Selecting a crystal from crystals of three elements by its formation energy

The target is a formation energy of -3.2198 eV/atom, within 0.0700 eV/atom, and the candidates are 9 crystals of three elements. Calculations with LDA in VASP 6.6.1 are run for one candidate after another. The table below lists the mean nearest-neighbour distance of each candidate, taken from earlier calculations.

```
candidate  structure  mean nearest-neighbour distance (Å)
TiNi6Si4       P-6m2                                 2.26
SiGe3O8         Immm                                 1.82
MgHgTe2          R3m                                 2.77
TiZnN2         I-42d                                 1.93
HfSi3O8         Immm                                 1.80
Ti2SiGe         Cmmm                                 2.58
Sc7InN8         Cmmm                                 2.20
Ba2Pt3O8        R-3m                                 2.09
SrHfP2          R-3m                                 2.71
```

Previous results for crystals of three elements point to a common trend, in which candidates with a larger mean nearest-neighbour distance mostly have a higher formation energy. This trend is used to pick the next candidate.

The first calculation is for TiNi6Si4. Its formation energy comes out as -0.6873 eV/atom.

To bring the value down, the next candidate should have a smaller mean nearest-neighbour distance. The choice is HfSi3O8, at 1.80 Å, which gives -3.1969 eV/atom.

With this result inside the tolerance, the crystal is identified, and the workflow stops after two runs.